# Screening the degree of spin polarisation near the Fermi level of crystals that contain cobalt

To find a crystal with a degree of spin polarisation near the Fermi level of 61 % within 1 % among 8 crystals that contain cobalt, candidates are calculated one after another with BLYP in VASP. All structures were first relaxed with PBE and then used for these calculations. The table gives the known mean atomic mass of every candidate.

| candidate | mean atomic mass (u) |
|---|---|
| Co3NiPt4 (Im-3m) | 127 |
| Fe4Co3Ni (Im-3m) | 57 |
| CoIr2Ru (C2/m) | 136 |
| Fe2Co2Ni (R3m) | 58 |
| Sr2MnCoO5 (P4/mmm) | 41 |
| La2ZrCoO6 (Fm-3m) | 52 |
| CoCuHg2 (P4/mmm) | 131 |
| Lu2ZrCoO6 (Fm-3m) | 60 |

The choice is guided by earlier results for crystals that contain cobalt: in these, a higher mean atomic mass mostly comes with a lower degree of spin polarisation near the Fermi level. Lu2ZrCoO6 comes first and gives 71 %. The value is too high, which points to a higher mean atomic mass. The next candidate, CoCuHg2 at 131 u, gives 61 %. The search therefore ends here, with this crystal as the one sought.